Using PBEsol in VASP 6.6.1, I search for the share of Cd replaced by Hg at which the transverse speed of sound of CdS (wurtzite) equals 1.43 km/s, within 0.02 km/s. For this question, I am limited to 0, 25, 50, 75 and 100 %.

At 0 % the calculation gives 1.88 km/s.

My first run used a setting at the end of the range, and its value came out too high. Only settings on one side remain, so I try 25 % next, which gives 1.74 km/s.

From the last two runs, a straight line suggests about 80 %. I take 75 %, the nearest available setting, which gives 1.53 km/s.

Fitting a straight line through the two latest runs, I estimate 99 %. At 100 %, the closest setting available, the value is 1.44 km/s.

That is close enough to the target of 1.43 km/s, and I stop after four runs.